### The electron affinity across films that contain selenium: a search for one value

Among 11 films that contain selenium, we look for one with an electron affinity of 3.6 eV, within 0.1 eV. We calculate candidates one by one with PBEsol in VASP. The table lists the band gap of every candidate, taken from earlier calculations.

| candidate | crystal structure | film | band gap (eV) |
|---|---|---|---|
| AlAgSeS(010) | Cc | 4.1 Å | 2.5 |
| PdPtSe4(010) | P2_1/c | 11.8 Å | 0.1 |
| KSeCN(010) | Pbcm | 10.0 Å | 3.7 |
| Cd2TeSe(11-20) | R3m | 6.7 Å | 1.4 |
| MgCd3Se2S2(010) | Cm | 8.4 Å | 1.8 |
| Ta3In3Se4O8(001) | – | 8 Å, Se at the surface | 0.3 |
| ZnHgSeS(11-20) | R3m | 4.0 Å | 1.8 |
| Hg5SeS4(100) | I-4m2 | 6.3 Å | 0.8 |
| Cd5Se2S3(100) | I-4m2 | 4.2 Å | 1.9 |
| HgCdSe2(11-20) | P3m1 | 8.7 Å | 1.1 |
| GaAgSeS(010) | Cc | 8.2 Å | 1.5 |

For films that contain selenium, earlier results link a larger band gap to a smaller electron affinity in most cases. We let this steer the search. We start with KSeCN(010), whose electron affinity comes out at 1.9 eV. The value is too low. Next comes MgCd3Se2S2(010), whose band gap of 1.8 eV is smaller, and it gives 4.2 eV. A straight line through the last two results puts the target at a band gap of about 2.3 eV. Of the candidates left, AlAgSeS(010) comes nearest (2.5 eV), and it gives 3.6 eV. That value matches the target, 3.6 eV, and the search ends after three runs.